Setting the volume per atom of CS2 (rutile) by pressure

Sought here is the pressure at which CS2 (rutile) attains a volume per atom of 24.63 Å³, within 0.20 Å³, as calculated with r2SCAN+rVV10 in the unnamed plane-wave code. Calculations can only be run at 0, 0.5, 1, 1.5 and 2 GPa.

The search begins at 0 GPa, which gives 26.34 Å³. It is known that pressure lowers the volume per atom. As the current value is too high, the next setting is 1 GPa, and it gives 23.55 Å³. According to a straight line through the last two runs, about 0.61 GPa should meet the target. The run at 0.5 GPa, the closest setting, gives 24.69 Å³. Since the result falls within the tolerance of the target, the search ends.